Which of 11 crystals that contain nitrogen has an effective electron mass of 0.790 mₑ, within 0.020 mₑ? The effective electron mass is calculated for one candidate at a time with r2SCAN+SOC in the unnamed code. The band gap of each candidate is known from earlier calculations. The table lists it.

```
candidate           band gap (eV)
GaN (wurtzite)              2.349
InBN2 (R3m)                 1.164
ScBN2 (R3m)                 2.896
BN (wurtzite)               5.745
AlN (wurtzite)              4.879
Th2BrN2Cl (P4mm)            2.924
Th2BrN2Cl (P2_1/m)          2.919
ScIn2BN4 (P3m1)             0.949
Sc3Ga5N8 (P3m1)             2.479
MgWN2 (P6_3/mmc)            1.177
ThBrN (P4/nmm)              3.027
```

In crystals that contain nitrogen, band gap and effective electron mass mostly rise together, according to earlier results. So a larger band gap points to a larger effective electron mass. This guides the choice.

The first candidate is Th2BrN2Cl (P2_1/m). Its effective electron mass comes out at 0.704 mₑ. Since this falls short of the target, the search moves to a larger band gap. ThBrN has 3.027 eV and gives 0.799 mₑ. This crystal meets the target of 0.790 mₑ. The search stops here.